Our search covers 13 crystals that contain lithium. The target is a band gap of 3.0 eV with a tolerance of 0.2 eV. Each step is one calculation with PW91 in SIESTA. Earlier calculations give the volume per atom of each candidate. The table below lists these values.

```
candidate	volume per atom (Å³)
Na3LiBr4 (P-43m)	33.833
LiAg5F6 (P-3m1)	13.982
Li2SiPb (P6_3/mmc)	22.890
LiTaO3 (R3c)	10.864
LiCr4BiO8 (I-4m2)	11.613
LiPt3 (Cu3Au type)	14.606
Li4SiGeO6 (Cm)	10.653
LiCuO (I4/mmm)	11.782
LiHg (CsCl type)	17.335
Li2MgPb (P6_3/mmc)	23.418
Li2TaNbO6 (R-3)	10.918
LiNbS2 (P6_3/mmc)	16.164
Li2InPd (F-43m)	16.656
```

We can make use of earlier results for crystals that contain lithium. In those, the volume per atom and the band gap mostly move in opposite directions, so a larger volume per atom points to a smaller band gap.

The search opens with LiCr4BiO8, whose band gap turns out to be 1.3 eV. That is too low, so next we pick a crystal with a smaller volume per atom: Li4SiGeO6, at 10.653 Å³. It gives 3.9 eV. That is too high, so next we pick a crystal with a larger volume per atom: Li2TaNbO6, at 10.918 Å³. It gives 2.7 eV. The value is below the target. We therefore choose LiTaO3 (R3c), which has a smaller volume per atom of 10.864 Å³, and obtain 3.6 eV. No crystal turned up this time. Taken together, the results and the search rule point to a volume per atom between 10.864 Å³ and 10.918 Å³. Yet every candidate still untried lies outside that interval. So the search closes here, and the best result remains that of Li2TaNbO6, with 2.7 eV.